**Targeting a given band gap within crystals that contain gallium**

Calculations with LDA in VASP were performed for one candidate at a time, to identify which of 10 crystals that contain gallium has a band gap of 1.32 eV within 0.08 eV. All crystal structures were relaxed beforehand with PBEsol.

The following table lists the known mean atomic mass of each candidate.

| candidate | mean atomic mass (u) |
|---|---|
| GaIn3Sb3P (Pmm2) | 101 |
| ScGaN2 (P-4m2) | 36 |
| GaInO3 (C2/m) | 47 |
| GaAs (wurtzite) | 72 |
| ScGaO3 (R3) | 33 |
| Li2Ga2CdSn (R3m) | 64 |
| GaNi2 (P6_3/mmc) | 62 |
| LaGaAu (P6_3/mmc) | 135 |
| Al4GaAs5 (Imm2) | 55 |
| GaBiSbAs (R3m) | 119 |

Earlier results for crystals that contain gallium show that those with a higher mean atomic mass mostly have a smaller band gap. This trend guided the choice of candidates. The first candidate is Li2Ga2CdSn, with a band gap of 0.00 eV. To raise the result, a candidate with a lower mean atomic mass was selected: ScGaO3, with 33 u. It gives 3.92 eV. A straight line through the last two results puts the target at a mean atomic mass of about 54 u. Of the remaining candidates, Al4GaAs5 (55 u) comes nearest and gives 1.35 eV. The result matches the target of 1.32 eV within the tolerance, so this is the crystal sought.